# Films that contain germanium with a target ionisation energy: a computational search

Among 10 films that contain germanium, we seek one with an ionisation energy of 5.367 eV within 0.100 eV. The ionisation energy is calculated for one candidate at a time with rev-vdW-DF2 in VASP 6.6.1. Structural relaxation preceded the present calculations and was carried out with r2SCAN.

For each candidate, the band gap has been determined in earlier calculations. These values are collected below.

```
candidate        crystal structure              film  band gap (eV)
Si2Ge3Sn(11-20)               P3m1   8.1 Å, H-capped          1.129
SiGeO4(001)                 P2_1/c             9.4 Å          2.670
GeSnO4(010)                   Cmmm            13.3 Å          1.086
Si3GeSn2(11-20)               P3m1   8.2 Å, H-capped          0.995
SiGe(010)                       Cm   7.9 Å, H-capped          1.164
GeC5(11-20)                   P3m1             8.3 Å          0.503
SiGe4(100)                    C2/m  17.2 Å, H-capped          0.675
MgGeP2(110)                  I-42d             4.1 Å          1.407
CdGeO3(11-20)                 R-3c             5.3 Å          1.201
Ge6TeSe5(010)                   Cm             5.9 Å          0.982
```

For films that contain germanium, prior data suggest that the band gap and the ionisation energy rise together: a larger band gap mostly coincides with a higher ionisation energy. This relation is used to guide the search.

The first candidate is CdGeO3(11-20), with a calculated ionisation energy of 6.407 eV.

This result is too high, so a crystal with a smaller band gap is chosen next: SiGe4(100), with a band gap of 0.675 eV. It gives 4.575 eV.

The linear estimate based on the preceding two results gives a band gap of roughly 0.902 eV. We therefore calculate Ge6TeSe5(010) (0.982 eV), the closest remaining candidate, and obtain 5.345 eV.

This identifies the crystal sought, and no further candidates need to be examined.